Among 11 single layers, one is sought whose ionisation energy lies within 0.100 eV of 6.686 eV. Each candidate is calculated in turn with PBE0@PBE in GPAW 26.7.0. No relaxation was performed at this stage. The structures had already been relaxed with rev-vdW-DF2. The table below lists the band gap of each candidate, taken from earlier calculations.

| candidate | band gap (eV) |
|---|---|
| WS2 | 3.06 |
| WTe2 | 2.34 |
| SiC | 4.02 |
| WSe2 | 2.88 |
| PbBr2 | 4.42 |
| CdMoTeO6 | 5.33 |
| ZrSeS | 2.28 |
| GeI2 | 3.58 |
| AlTlBr4 | 4.20 |
| ZrSnF6 | 7.08 |
| InBr | 3.93 |

Among single layers, earlier calculations indicate that a larger band gap usually goes with a higher ionisation energy, and the search is guided accordingly.

The first candidate is CdMoTeO6, and its ionisation energy comes out at 9.327 eV. The result exceeds the target. The next candidate therefore has a smaller band gap: WTe2 (2.34 eV), which gives 5.228 eV. Linear estimate from the last two results: a band gap of about 3.40 eV. The closest candidate left is GeI2, at 3.58 eV, which gives 6.643 eV. That identifies the crystal in question, and the search stops here.